This entry records a search for the pressure at which Al2Ga2AsP3 (Pm) has a lattice parameter c of 6.721 Å, to within 0.003 Å. All runs use PET-MAD-S 1.6 in UPET 0.3.1. The accessible settings are limited to 0, 0.5, 1, 1.5 and 2 GPa, and the answer is therefore confined to these values.

The initial run at 0 GPa returned 6.736 Å.

The present result is too high, and because pressure usually shortens the lattice parameters, the appropriate side of the range is clear. The next run, at 0.5 GPa, returned 6.721 Å. The target is thus met within the tolerance, and the search concludes.